Let's find the biaxial strain in the (001) plane at which the mean nearest-neighbour distance of CaBHO3 (P2_1/c) hits 1.427 Å, within 0.001 Å. We use CP2K with PBE for each run. The settings we can run are -2, -1, 0, +1 and +2 %, and those are the only ones available to us.

A first run at 0 % gives 1.424 Å. The result is too low. It helps to recall that stretching a crystal usually moves its atoms apart. Following that, we try +2 %, which gives 1.431 Å. The linear estimate from the last two runs is about +0.9 %. We take +1 %, the nearest setting we have, which gives 1.427 Å. This result is close enough to the target of 1.427 Å, which ends the search.

Laid out in order, the runs look like this.

| strain (%) | mean nearest-neighbour distance (Å) |
|---|---|
| 0 | 1.424 |
| 2 | 1.431 |
| 1 | 1.427 |